A target mean nearest-neighbour distance among crystals that contain molybdenum

Using PET-OMat-S in UPET, candidates from 11 crystals that contain molybdenum are calculated one after the other until one has a mean nearest-neighbour distance within 0.020 Å of 2.607 Å.

Known mean atomic mass for all candidates:

```
candidate   structure  mean atomic mass (u)
NbMoN2       P6_3/mmc                  54.2
TaNb4W2Mo3       Amm2                 120.8
TiMo3C4          P3m1                  48.0
Ti2Al6Mo         C222                  39.3
W3MoSi7Ge        Amm2                  76.4
NbMo2CN2        P-6m2                  54.1
TiMo4            R-3m                  86.3
NbMo3N4          P2/m                  54.6
Cr2WMoN4           Cm                  55.0
NbCrMo2N4        P2/m                  49.1
Co2Ru4WMo       P-6m2                 100.2
```

Previous data on crystals that contain molybdenum link a higher mean atomic mass to a larger mean nearest-neighbour distance in most cases, and that steers which candidate comes next.

A first calculation on NbCrMo2N4 returns 2.139 Å. With the value too low, TiMo4 comes next for its higher mean atomic mass of 86.3 u, and it gives 2.674 Å. A linear estimate from the last two results places the target near a mean atomic mass of 81.6 u. The closest remaining candidate is W3MoSi7Ge (76.4 u), which gives 2.613 Å. This is the crystal we were looking for, so the search stops here.